Using r2SCAN in the unnamed code, we look for the biaxial strain in the plane normal to [001] that brings the band gap of SiC (zinc blende) to 1.70 eV, within 0.02 eV. You may choose only among 0, +0.5, +1, +1.5, +2, +2.5 and +3 %, since no other settings can be run.

As a starting point, we take +2 %. The result is 1.38 eV. That is too low. To find out which way to move, a second run at +3 % is needed. It gives 1.23 eV. Following a straight line through the last two points, the target should lie near -0.13 %. So the next run is at 0 %, the closest setting, and gives 1.71 eV. This meets the tolerance, and the search finishes.